We look for the biaxial strain in the (0001) plane that brings the volume per atom of VCu3SeS3 (R3m) to 20.505 Å³, allowing a tolerance of 0.030 Å³. The calculations use r2SCAN in GPAW. Calculations are available only at 0, +0.75, +1.5 and +2.25 %, so the answer has to be one of these settings.

The search opens with a run at +2.25 %, which gives 20.695 Å³. +0.75 % is the next choice: the value is too high, and stretching a crystal usually gives it more volume. It yields 20.346 Å³. A straight line through the last two runs reaches the target at about +1.43 %. The nearest available setting is +1.5 %, which gives 20.521 Å³. The run at +1.5 % gives 20.521 Å³ and so meets the target. In total we needed three runs.